Which of 11 crystals that contain bismuth has a minimum direct gap of 1.91 eV, within 0.10 eV? The minimum direct gap is calculated with LAK in VASP, one candidate at a time. The geometries used here had been relaxed with PBE.

The following table gives the mean atomic mass, already known, for every candidate.

| candidate | mean atomic mass (u) |
|---|---|
| KYTaBiO6 (P4mm) | 61 |
| NaBiO2 (C2/c) | 66 |
| Bi2Se3 (Pnma) | 131 |
| ScBiO3 (R3c) | 60 |
| KScTaBiO6 (P4mm) | 57 |
| AlPb2BiO6 (Fm-3m) | 75 |
| YPb2BiO6 (Fm-3m) | 81 |
| Ga4BiP3 (P-4m2) | 73 |
| Bi2SeO2 (I4/mmm) | 106 |
| InCu2BiO4 (P2/m) | 64 |
| AlBiO3 (R3c) | 57 |

Earlier results for crystals that contain bismuth show that a higher mean atomic mass mostly goes with a smaller minimum direct gap. This is used to guide the choice of candidates. The first crystal calculated is Ga4BiP3, with a minimum direct gap of 0.42 eV. As the value lies below the target, KScTaBiO6 is selected, having a lower mean atomic mass of 57 u. It gives 2.45 eV. A straight line through the last two results puts the target at a mean atomic mass of about 61 u. Of the remaining candidates, KYTaBiO6 comes nearest (61 u) and gives 2.42 eV. The value exceeds the target. Next, NaBiO2 is chosen for its higher mean atomic mass (66 u), and 1.64 eV is obtained. A straight line through the last two results puts the target at a mean atomic mass of about 64 u. Of the candidates left, InCu2BiO4 comes nearest, at 64 u. It gives 1.98 eV. The target, 1.91 eV, is met by this crystal, which is therefore the one sought.